**Finding the strain along the line at right angles to a shortest lattice vector under uniaxial stress that gives W2MoSe3S3 (single layer) a target minimum direct gap**

We want the minimum direct gap of W2MoSe3S3 (single layer) to come to 2.23 eV, give or take 0.02 eV, and we look for the strain along the line at right angles to a shortest lattice vector under uniaxial stress that does this. Each run is a GLLB-SC calculation in GPAW 26.7.0. The structures used here had already been relaxed with another method, PBEsol. We can only run the calculation at the following settings: -1.2, 0, +1.2 and +2.4 %.

We start at -1.2 % and obtain 2.44 eV.

The first run used a setting at one end of the range, and its value came out too high. That leaves only settings on one side, so the next run uses +1.2 %, which gives 2.29 eV.

A linear estimate from the last two runs puts the target near +2.2 %. We run at +2.4 %, the closest available setting, and get 2.20 eV.

The settings +1.2 % and +2.4 % are neighbours, and 2.23 eV lies between their results. Since neither is close enough, we report +2.4 % as the nearest, with 2.20 eV. A straight line between the two results would give 2.23 eV at about +2.0 %.